This entry follows a search through 12 crystals of two elements for a minimum direct gap of 4.45 eV, within 0.10 eV. Each candidate is calculated in turn with GLLB-SC, using GPAW 26.7.0. Before these calculations, all structures had been relaxed with rVV10. Here is the mean atomic mass of every candidate, known beforehand:

```
candidate,mean atomic mass (u)
WTe2 (P6_3/mmc),146.35
MoSe2 (P6_3/mmc),84.63
MoS2 (P6_3/mmc),53.36
MoTe2 (P6_3/mmc),117.05
GeS (Pnma),52.34
SnSe (Pnma),98.84
WSe2 (P6_3/mmc),113.93
BN (P6_3/mmc),12.41
GaN (P6_3/mmc),41.87
WS2 (P6_3/mmc),82.65
MoTe2 (R3m),117.05
WTe2 (R3m),146.35
```

For crystals of two elements, earlier results point to a rule: a higher mean atomic mass usually means a smaller minimum direct gap. That guides the choice of candidates.

A first calculation for MoS2 gives a minimum direct gap of 1.88 eV.

That is too low, so next comes a crystal with a lower mean atomic mass: BN, at 12.41 u. It gives 6.51 eV.

From the last two results, a straight line suggests a mean atomic mass of roughly 30.63 u. We try GaN (41.87 u), the nearest remaining, and get 2.87 eV.

After three runs, the search ends without a match. Going by the results so far and the rule behind the search, the crystal we want should have a mean atomic mass between 12.41 u and 41.87 u, but none of the untried candidates falls in that range. The nearest result was GaN's, at 2.87 eV.